The search covers 12 crystals of space group C2/m and looks for a formation energy of -2.48 eV/atom within 0.10 eV/atom. Each candidate is calculated in turn with PBEsol in Quantum ESPRESSO 7.5. From earlier calculations, the candidates have the following values of mean nearest-neighbour distance:

```
candidate  mean nearest-neighbour distance (Å)
Ti2SiGe                                 2.5926
Zr6B5C                                  2.3687
HfSi3S8                                 2.2895
Mg4ZrHfO8                               2.0337
Pb4TeSe2S                               3.0283
Na2CO3                                  1.6692
Al4Cu5Ir                                2.4243
NaLiPd6                                 2.6960
Cu3Pt                                   2.5396
GeSn3O8                                 1.9681
Co6Pd                                   2.4195
YSc2Ga3N6                               2.0861
```

Earlier results for crystals of space group C2/m indicate that those with a larger mean nearest-neighbour distance mostly have a higher formation energy, and the search uses this.

Ti2SiGe comes first and gives -0.58 eV/atom. Next, with a smaller mean nearest-neighbour distance: Mg4ZrHfO8 (2.0337 Å), giving -3.06 eV/atom. The linear estimate from the last two results is a mean nearest-neighbour distance of about 2.1644 Å. The closest candidate left is YSc2Ga3N6, at 2.0861 Å, which gives -0.95 eV/atom. After three runs, the search stops with no crystal found. The results and the guiding rule place the required mean nearest-neighbour distance between 2.0337 Å and 2.0861 Å. None of the remaining candidates lies there, and the nearest value obtained is -3.06 eV/atom, for Mg4ZrHfO8.